The aim here is to find the pressure at which ZnAg2SnS4 (I-42m) has a lattice parameter a of 5.3037 Å, give or take 0.0090 Å. Each run uses r2SCAN in VASP. Runs can be done only at 0, 1.5, 3, 4.5 and 6 GPa, and at no other settings.

The first run, at 0 GPa, gives 5.4812 Å.

The current value is too high. It is known that pressure usually shortens the lattice parameters, so 3 GPa is the sensible next setting. It gives 5.3876 Å.

A linear estimate from the last two runs points to about 5.7 GPa. The closest setting we can use is 6 GPa, and it gives 5.3039 Å.

That is within tolerance of the target, so the search stops here after three runs.